Which of 13 films with (010) faces has an ionisation energy of 5.29 eV, within 0.05 eV? We calculate the ionisation energy one candidate at a time with PBE in VASP 6.6.1.

For each candidate, the table gives the mean nearest-neighbour distance known from earlier calculations.

| candidate | crystal structure | film | mean nearest-neighbour distance (Å) |
|---|---|---|---|
| Li2ZrO3(010) | C2/c | 9.1 Å | 1.9391 |
| Bi3SbTe5Se(010) | Cm | 4.3 Å | 2.7993 |
| YSc2Al2InN6(010) | – | 7 Å, Al at the surface | 2.1839 |
| Mg2ZnO3(010) | Immm | 4.3 Å | 2.1222 |
| Al2AsP(010) | Cm | 6.0 Å | 2.3821 |
| Al2SbP(010) | Cm | 6.2 Å | 2.4423 |
| Hg3TeSe2(010) | Imm2 | 13.6 Å | 2.6829 |
| Ge2BiSbTe5(010) | Cm | 9.3 Å | 2.8247 |
| LiNO2(010) | Imm2 | 12.9 Å | 1.4845 |
| AlGa5P6(010) | Cm | 17.5 Å | 2.3685 |
| NaAlO2(010) | Pna2_1 | 7.1 Å | 1.8632 |
| GeSnSb2Te5(010) | Cm | 12.4 Å | 2.8458 |
| Ge2SiN4(010) | P2_1/m | 7.6 Å | 1.7508 |

We let earlier results guide the choice: for films with (010) faces, the ionisation energy is mostly lower where the mean nearest-neighbour distance is larger.

A first calculation for YSc2Al2InN6(010) yields 4.66 eV. Since the value is too low, we choose Ge2SiN4(010), with a smaller mean nearest-neighbour distance of 1.7508 Å, and obtain 5.86 eV. A linear estimate from the last two results suggests a mean nearest-neighbour distance of roughly 1.9565 Å. The closest remaining candidate is Li2ZrO3(010) (1.9391 Å), which yields 5.45 eV. Fitting a straight line to the last two results places the target at a mean nearest-neighbour distance of about 2.0126 Å. Mg2ZnO3(010), at 2.1222 Å, is the closest of those left, and its result is 5.08 eV. We now compare the remaining candidates with the range that the search rule and the results define: a mean nearest-neighbour distance between 1.9391 Å and 2.1222 Å. None of them lies inside it, and the search closes here. The nearest value so far is 5.45 eV, for Li2ZrO3(010).